# Adjustment of the pressure for a chosen volume per atom of ZrZn2 (cubic Laves)

Calculations with VASP 6.6.1 at the r2SCAN level were used to find the pressure for which the volume per atom of ZrZn2 (cubic Laves) lies within 0.050 Å³ of 16.395 Å³. I could run the calculations only at the following settings: 0, 2, 4 and 6 GPa.

The first run, at 4 GPa, gave 15.980 Å³. The last result was too low, and because pressure lowers the volume per atom, the following run used 2 GPa. It returned 16.234 Å³. From a straight line through the previous two runs, I estimated about 0.7 GPa. The nearest setting available was 0 GPa, where the value came out as 16.509 Å³. This search found no suitable setting. For the neighbouring settings 0 GPa and 2 GPa, the results lie on either side of 16.395 Å³, each outside the tolerance. I take 0 GPa, at 16.509 Å³, as the closest, and linear interpolation suggests about 0.8 GPa.